We seek the pressure at which LaNbO4 (I4_1/a) attains a density of 5.980 g/cm³ to within 0.020 g/cm³, determining it through r2SCAN+D3(BJ)-ATM calculations in the unnamed code. Only the settings 0, 3, 6 and 9 GPa are accessible to the calculations, which restricts the comparison to these points.

The opening run is made at 9 GPa and returns 6.237 g/cm³.

The result so far was too high, and since pressure raises the density, the next run used 6 GPa, which gave 6.107 g/cm³.

A straight line through the last two runs reaches the target at about 3.1 GPa, and the nearest available setting, 3 GPa, gives 5.970 g/cm³.

As this result falls within the tolerance around the target of 5.980 g/cm³, the search stopped at this point.

Taken together, these calculations are summarized below in the order in which they were made.

| pressure (GPa) | density (g/cm³) |
|---|---|
| 9 | 6.237 |
| 6 | 6.107 |
| 3 | 5.970 |